To find out at which biaxial strain in the (0001) plane the strain normal to the plane of Cd4TeSe2S (P3m1) equals −0.963 % within 0.200 %, a series of PBEsol runs was made in Quantum ESPRESSO. We only have calculations at -2, -1, +1 and +2 %, so those are the settings to choose from.

Starting at −1 %, we get 0.916 %.

So far the result is too high. We know that a crystal that is stretched in a plane usually gets thinner across it, so the search moves to +1 %. That run gives −0.955 %. It is within the tolerance, so the search is done after two runs.